Setting the volume per atom of KNbO3 (R3m) by biaxial strain in the (0001) plane

Target: a volume per atom of 12.464 Å³, within 0.020 Å³, for KNbO3 (R3m). Setting varied: biaxial strain in the (0001) plane. Method: PBEsol in VASP. No setting other than -2.25, -1.5, -0.75 and 0 % can be run.

At 0 %, the first run yields 12.831 Å³. It is known that stretching a crystal usually gives it more volume. The value so far is too high, so the search continues with -1.5 %, which yields 12.573 Å³. By a linear estimate the target lies at about -2.13 %. The run at -2.25 %, the nearest setting, gives 12.452 Å³. This matches the target within the tolerance. The search ends here, after three runs.

The runs, in the order performed, are as follows.

| strain (%) | volume per atom (Å³) |
|---|---|
| 0 | 12.831 |
| -1.5 | 12.573 |
| -2.25 | 12.452 |